Selecting a crystal by density of states near the Fermi level from crystals that contain lanthanum

Among 8 crystals that contain lanthanum, one with a density of states near the Fermi level of 0.67 states/eV per atom, within 0.02 states/eV per atom, was sought by calculating candidates in sequence with CP2K 2026.2 and PBE. The table below lists the mean nearest-neighbour distance of each candidate, taken from earlier calculations.

```
candidate,mean nearest-neighbour distance (Å)
LaGaNi4 (P-6m2),2.545
LaNiC2 (Amm2),1.882
LaNi2 (cubic Laves),2.774
La2Pd3IrSi4 (P4mm),2.622
LaZn (CsCl type),3.281
La2Pb (P6_3/mmc),3.401
LaSe (rock salt),3.060
LaC2 (I4/mmm),1.742
```

In earlier results for crystals that contain lanthanum, those with a larger mean nearest-neighbour distance mostly had a higher density of states near the Fermi level. I relied on this when choosing the next candidate. A first calculation for La2Pb gave 1.66 states/eV per atom. To bring the value down, I chose LaC2, whose mean nearest-neighbour distance is smaller at 1.742 Å. Its result was 0.31 states/eV per atom. To bring the value up, I chose LaGaNi4, whose mean nearest-neighbour distance is larger at 2.545 Å. Its result was 0.66 states/eV per atom. That places the crystal within the tolerance, and the search among the candidates ended there.